## Finding the biaxial strain in the (100) plane that gives NiPd2MoGe2 (P-4m2) a chosen density

Let's find the biaxial strain in the (100) plane at which the density of NiPd2MoGe2 (P-4m2) hits 9.770 g/cm³, within 0.004 g/cm³. We use GPAW with PBEsol for each run. Keep in mind that runs are possible only at -2.4, -1.6, -0.8 and 0 %, and at no other setting.

At 0 %, our first calculation comes out at 9.751 g/cm³.

The value so far is too low. We know that stretching a crystal usually lowers its density, so the next setting should be on the side this points to. That is -0.8 %, and it gives 9.769 g/cm³. This is close enough to 9.770 g/cm³, and we can stop after two runs.